We want the biaxial strain in the (001) plane that brings the volume per atom of CsSbH2O4 (P2_1) to 18.174 Å³, allowing 0.020 Å³ either way. Calculations with PBE in VASP settle this. We can only run the calculation at -2.25, -1.5, -0.75 and 0 %.

At −0.75 %, the first run gives 18.425 Å³. The value so far is too high. Since stretching a crystal usually gives it more volume, the next setting to try is −1.5 %, which gave 18.301 Å³. A straight line through the last two runs reaches the target at about −2.27 %. The nearest available setting is −2.25 %, which gives 18.165 Å³. This meets the target of 18.174 Å³ within the tolerance, so no further runs are needed.